Picking a crystal by its shear modulus from crystals of space group Cm that contain sulfur

The task is to find, among 13 crystals of space group Cm that contain sulfur, a crystal whose shear modulus is 23.23 GPa within 0.80 GPa. I run PET-MAD-S 1.6+D3(BJ) in UPET for one candidate after another.

Before starting, I list the volume per atom of the candidates, which earlier calculations have already provided.

```json
[
  {"candidate": "In4Se3S", "volume per atom (Å³)": 28.5},
  {"candidate": "W3Se2S4", "volume per atom (Å³)": 18.7},
  {"candidate": "ZrHf2Se4S2", "volume per atom (Å³)": 24.4},
  {"candidate": "Hf2SeS3", "volume per atom (Å³)": 23.1},
  {"candidate": "CaCu2SiSeS3", "volume per atom (Å³)": 19.8},
  {"candidate": "Ga6Te4SeS", "volume per atom (Å³)": 28.6},
  {"candidate": "Bi3SbTe3Se2S", "volume per atom (Å³)": 30.9},
  {"candidate": "Hg4Se3S", "volume per atom (Å³)": 26.7},
  {"candidate": "In4TeSeS2", "volume per atom (Å³)": 29.5},
  {"candidate": "NbReMoS6", "volume per atom (Å³)": 18.1},
  {"candidate": "In6Te2SeS3", "volume per atom (Å³)": 29.7},
  {"candidate": "Zn3TeSeS", "volume per atom (Å³)": 23.0},
  {"candidate": "Hf2Se3S", "volume per atom (Å³)": 24.5}
]
```

Among crystals of space group Cm that contain sulfur, earlier results show that a larger volume per atom mostly comes with a lower shear modulus. So I use the volume per atom to decide which candidate to try.

My first calculation is for In6Te2SeS3, which gives 14.76 GPa. Too low. The next candidate should have a smaller volume per atom, so I pick Hf2Se3S (24.5 Å³), which gives 22.24 GPa. A straight line through the last two results puts the target at a volume per atom of about 23.8 Å³. Of the candidates left, ZrHf2Se4S2 comes nearest (24.4 Å³), and it gives 21.38 GPa. The rule of thumb fails for ZrHf2Se4S2, whose result moved away from the target. Clearly volume per atom does not decide everything. I continue. I need a higher value, so I go to a crystal with a smaller volume per atom. For Hf2SeS3, with 23.1 Å³, I get 23.72 GPa. It matches the target of 23.23 GPa within the tolerance, so this is the crystal I was looking for.